# Search for the strain along [0001] under uniaxial stress that gives VMoN2 (P-3m1) the wanted mean nearest-neighbour distance

Using VASP with PBEsol, a series of runs for VMoN2 (P-3m1) was made to locate the strain along [0001] under uniaxial stress that gives a mean nearest-neighbour distance of 2.099 Å to within 0.001 Å. At 0, +1, +2 and +3 %, and at no other setting, runs could be performed.

A value of 2.081 Å is obtained in the first run, at 0 %.

It is known that stretching a crystal usually moves its atoms apart. With the current value too low, +2 % is chosen next and yields 2.092 Å.

From a straight line through the two most recent results, the target should be met at roughly +3.3 %. At +3 %, the nearest available setting, the result is 2.099 Å.

Since this is within the tolerance, no further runs are needed, and the search is complete after three runs.